To find which of 9 crystals of three elements has a mean nearest-neighbour distance of 1.9070 Å within 0.0300 Å, we run MACE-MPA-0 calculations in MACE, one candidate at a time.

Below we list the mean atomic mass, which is already available for all candidates.

| candidate | structure | mean atomic mass (u) |
|---|---|---|
| Ge3SnO8 | C2/m | 39 |
| Tl2BrCl | P4/mmm | 131 |
| TiNbB2 | Amm2 | 41 |
| Na3CuBr4 | P-43m | 57 |
| TaNbN2 | Amm2 | 75 |
| SrZrO3 | Pnma | 45 |
| AlGa5Sb6 | P3m1 | 92 |
| HgAs2O6 | P-31m | 50 |
| Pt6Si2Ge | P-6 | 144 |

For crystals of three elements, a higher mean atomic mass has mostly gone along with a larger mean nearest-neighbour distance in earlier results. That trend guides which candidate to try.

First up is TiNbB2, which gives 2.1192 Å. The last result is too high, which points to a crystal with a lower mean atomic mass. For Ge3SnO8, with 39 u, we get 1.9218 Å. That makes it the crystal the search was after, and it ends after two runs.